The aim is to identify, among 10 crystals that contain silicon, one with an effective electron mass of 0.488 mₑ within 0.020 mₑ, and to this end the candidates are calculated one at a time with PBEsol in GPAW.

The band gap of each candidate, known from earlier calculations, is listed in the following table.

```
candidate         band gap (eV)
Zn3In2Si3N8 (Pm)          0.674
Si2SnS2O4 (P1)            2.002
ZnHgSiS4 (I-4)            1.638
SiCO4 (F-43m)             5.829
ScInSi2O7 (C2/m)          3.583
MgAg2SiTe4 (I-4)          0.827
Ba4Si3GeO12 (P1)          4.186
HfSiGe2N4O2 (P1)          3.078
ZnAu2SiS4 (I-4)           0.596
Si2PbN4 (Cc)              0.930
```

Previous results for crystals that contain silicon suggest a common trend: where the band gap is larger, the effective electron mass is mostly larger as well, and the search draws on this. The search begins with MgAg2SiTe4, whose effective electron mass comes out as 0.101 mₑ. The result is too low, so a candidate with a larger band gap is needed, and Ba4Si3GeO12, at 4.186 eV, gives 0.473 mₑ. The search therefore ends with this crystal, which matches the target of 0.488 mₑ after two runs.